For TiS2 (Fd-3m), we seek the pressure that yields a density of 3.457 g/cm³ to within 0.020 g/cm³, by means of PBE calculations in SIESTA. Runs are available exclusively at 0, 2, 4, 6 and 8 GPa, and no intermediate settings were examined.

At 0 GPa, the first run returns 3.129 g/cm³. The present value is too low. Because pressure raises the density, the appropriate next setting is 4 GPa, and this yields 3.359 g/cm³.

The last two runs, joined by a straight line, indicate a setting of about 5.7 GPa. The nearest available choice is 6 GPa, returning 3.457 g/cm³. The target is reproduced within the tolerance, and the search terminates at this point.

All calculations are summarised in the following table, in chronological order.

| pressure (GPa) | density (g/cm³) |
|---|---|
| 0 | 3.129 |
| 4 | 3.359 |
| 6 | 3.457 |